Finding the biaxial strain in the (001) plane that gives VMnAl2B2 (Amm2) a chosen volume per atom

Calculations in Quantum ESPRESSO 7.5 with PBEsol are used here. They should find the biaxial strain in the (001) plane at which VMnAl2B2 (Amm2) reaches a volume per atom of 10.19 Å³, within 0.02 Å³. For this search, the available settings are -1, 0, +1 and +2 %. Values in between cannot be calculated.

First try: 0 %. This gives 10.29 Å³.

Our value is too high. Because stretching a crystal usually gives it more volume, the search moves toward -1 %. That run gives 10.18 Å³.

Close enough. The target of 10.19 Å³ is reached, and the search ends after two runs.